This section searches 15 crystals of space group R3m that contain tellurium for one with a formation energy of -0.0841 eV/atom to within 0.0200 eV/atom, calculating the formation energy of each candidate in turn with PBEsol in Quantum ESPRESSO 7.5.

The mean atomic mass of each candidate is already known:

```json
[
  {"candidate": "CuGe4Te2Se3", "mean atomic mass (u)": 84.6},
  {"candidate": "Be5Hg2TeS6", "mean atomic mass (u)": 54.7},
  {"candidate": "Be2Cd3Te5", "mean atomic mass (u)": 99.3},
  {"candidate": "Cd3HgTe4", "mean atomic mass (u)": 131.0},
  {"candidate": "LiScTe2", "mean atomic mass (u)": 76.8},
  {"candidate": "MnCdTe2", "mean atomic mass (u)": 105.6},
  {"candidate": "ZnPbTeS", "mean atomic mass (u)": 108.1},
  {"candidate": "ZnHg4Te5", "mean atomic mass (u)": 150.6},
  {"candidate": "BeHg2PbTe4", "mean atomic mass (u)": 141.0},
  {"candidate": "Cd2Hg5Te7", "mean atomic mass (u)": 151.5},
  {"candidate": "ZnCuTeS", "mean atomic mass (u)": 72.1},
  {"candidate": "MgZn3CdTe5", "mean atomic mass (u)": 97.1},
  {"candidate": "Zn4HgTe5", "mean atomic mass (u)": 110.0},
  {"candidate": "Li3SbTe3S", "mean atomic mass (u)": 69.7},
  {"candidate": "LiAlTe2", "mean atomic mass (u)": 72.3}
]
```

For crystals of space group R3m that contain tellurium, earlier results indicate that the formation energy is mostly higher when the mean atomic mass is higher. This is used to select candidates.

First, MnCdTe2 is calculated, giving -0.1265 eV/atom. The result is too low. ZnPbTeS, with a higher mean atomic mass of 108.1 u, follows and gives -0.3275 eV/atom. Contrary to the rule, ZnPbTeS lies further from the target than the previous candidate, so the mean atomic mass does not determine the result alone. Since the result falls short of the target, the search turns to BeHg2PbTe4, whose mean atomic mass is higher, at 141.0 u. Its result is -0.0846 eV/atom. The target of -0.0841 eV/atom is met by BeHg2PbTe4, at -0.0846 eV/atom. Total: three runs.